Which of 16 crystals of space group Amm2 that contain silver has a density of 4.56 g/cm³, within 0.30 g/cm³? We calculated the density with PET-OMat-S in UPET 0.3.1, one candidate at a time.

The table lists the mean atomic mass of each candidate, which was already known.

```
candidate	mean atomic mass (u)
NiAgPdSn	97.9
Mg6AgSb	46.9
CuAg11Sn4	107.8
AgAu2Pt3	181.2
InAgSe2	95.2
Ag5RhMo2	104.3
Co9Ag	63.8
Cd4Cu7Ag	83.5
La2Ag3Pt3	148.3
Co2CuAg3Sn2	92.8
AlGa7Ag4	78.9
NiCu2Ag3Sn2	93.4
Al5Ag3	57.3
Ti2Al5Ag	42.3
ZrNbAg2	100.0
Mg5Ag3	55.6
```

For crystals of space group Amm2 that contain silver, earlier results show that the density is mostly higher where the mean atomic mass is higher. The search made use of this. We began with AgAu2Pt3, which gives 18.11 g/cm³. To lower the result, we chose Ti2Al5Ag, whose mean atomic mass is lower (42.3 u). This gives 4.37 g/cm³. With 4.37 g/cm³, Ti2Al5Ag meets the target. This took two runs.